The question is which of 14 crystals that contain nickel reaches a density of 5.046 g/cm³, with a tolerance of 0.400 g/cm³. Candidates are calculated individually with r2SCAN in the unnamed code.

Known values of mean atomic mass for all candidates are listed here.

| candidate | structure | mean atomic mass (u) |
|---|---|---|
| Sr2NiCuSb2 | P-6m2 | 90.2 |
| Zr4Hf2Ni3Pt3Ge6 | P-4m2 | 106.6 |
| Ni5Pd2IrSi8 | Cm | 57.7 |
| Al3Ni | Pmmm | 34.9 |
| Ni3Sn | Pmmn | 73.7 |
| Sr2Ni2S5O | Amm2 | 46.9 |
| NbAl5Ni2 | I4/mmm | 43.2 |
| MnNi2PtMo4 | P4/mmm | 93.9 |
| NiAgIr2 | P4/mmm | 137.8 |
| NiRu2Si6 | I4/mmm | 47.7 |
| Ti2NiMo | P4/mmm | 62.6 |
| Ti2TaNi6Pt3 | Pmm2 | 101.2 |
| Ni2Pd2SiGe | P-6m2 | 71.8 |
| BaZn2Ni | R3m | 81.7 |

In earlier results for crystals that contain nickel, the mean atomic mass and the density mostly rise together: a higher mean atomic mass comes with a higher density. This is used to select candidates.

MnNi2PtMo4 is calculated first and gives 11.549 g/cm³. Since the value is above the target, a crystal with a lower mean atomic mass is chosen next. This is NbAl5Ni2 (43.2 u), which gives 5.194 g/cm³. The result matches the target of 5.046 g/cm³ within the tolerance, so this crystal is the one sought.